### Searching among crystals of space group P3m1 that contain sulfur for a crystal with a set volume per atom

I search 11 crystals of space group P3m1 that contain sulfur for a volume per atom of 27.2 Å³, within 0.2 Å³, calculating each candidate in turn with r2SCAN in the unnamed code.

For every candidate, the mean atomic mass is known in advance and given below.

```
candidate,mean atomic mass (u)
Mg2SeS,40
Hg6SeS5,120
Cd6SeS5,76
CdHg2S3,102
Zn5CdSe2S4,60
Hg3Se2S,132
MgZnSeS,50
Hg3SeS2,124
ZnHg2SeS2,102
Zn2CdHgS4,72
Zn6SeS5,53
```

Earlier results for crystals of space group P3m1 that contain sulfur show that those with a higher mean atomic mass mostly have a larger volume per atom. I use this to choose the next candidate.

I start with Zn5CdSe2S4, which gives 21.5 Å³. That is too low, so I take a crystal with a higher mean atomic mass next: Hg3Se2S, whose mean atomic mass is 132 u. It gives 28.4 Å³. Drawing a straight line through the last two points, I expect the target near a mean atomic mass of 119 u. I take Hg6SeS5, at 120 u the nearest one left, and get 26.6 Å³. A linear estimate from the last two results gives a mean atomic mass of roughly 124 u. The closest remaining candidate is Hg3SeS2 (124 u), which yields 27.2 Å³. This crystal meets the target, and I end the search.